The aim is to find, among 11 crystals of space group R3m that contain bromine, one with a density of 6.35 g/cm³ to within 0.10 g/cm³. Each candidate is calculated in turn with r2SCAN in the unnamed plane-wave code. The known mean atomic mass of all candidates is listed in the following table.

| candidate | mean atomic mass (u) |
|---|---|
| Cs2WBr3Cl3 | 88 |
| KBrO3 | 33 |
| HgPbAsBr | 141 |
| K2BrClO6 | 29 |
| CdHgAsBr | 117 |
| RbBrO3 | 43 |
| LiTlIBr | 105 |
| Rb2IBrO6 | 47 |
| ZnHgAsBr | 105 |
| GaAgBrN | 68 |
| K2Li2AsBr | 41 |

Earlier results for crystals of space group R3m that contain bromine show that those with a higher mean atomic mass mostly have a higher density. This guides the choice of candidates. First, KBrO3: the result is 3.28 g/cm³. To raise the value, the next candidate has a higher mean atomic mass. This is LiTlIBr at 105 u, giving 5.52 g/cm³. A straight line through the last two results puts the target at a mean atomic mass of about 132 u. Of the remaining candidates, HgPbAsBr comes nearest (141 u), and it gives 6.37 g/cm³. This is within the tolerance, so this crystal is the one sought.